The task is to find, among 11 crystals that contain silver, a crystal with a minimum direct gap of 4.0 eV give or take 0.1 eV. We work through the candidates one by one, using HSE06@PBE in GPAW. The atomic positions and cell shapes were relaxed in advance, using PBEsol. The following table gives the known mean atomic mass for every candidate.

```
candidate            mean atomic mass (u)
RbAg2PS4 (I-42m)                       58
BaLiAgGeSe4 (I-4)                      80
AlAgTe2 (I-42d)                        98
Ag6WGeS8 (Pm)                          73
AgI (zinc blende)                     117
LiTa2AgO6 (R3)                         57
Ag5I2Cl3 (Immm)                        90
Li2Ta3NbAg2O12 (R3)                    53
Rb2InAgCl6 (Fm-3m)                     61
Cs2Ag4IBrCl4 (Pm)                      87
NaTa2AgO6 (Amm2)                       59
```

Earlier results show that, for crystals that contain silver, the minimum direct gap is mostly smaller where the mean atomic mass is higher. This is the rule we use to pick candidates.

1. We begin with Ag5I2Cl3, which gives 1.9 eV.
2. Too low. The next candidate should have a lower mean atomic mass, so we pick Li2Ta3NbAg2O12, with 53 u, and get 4.1 eV.

This is the crystal that meets the target, found after two runs.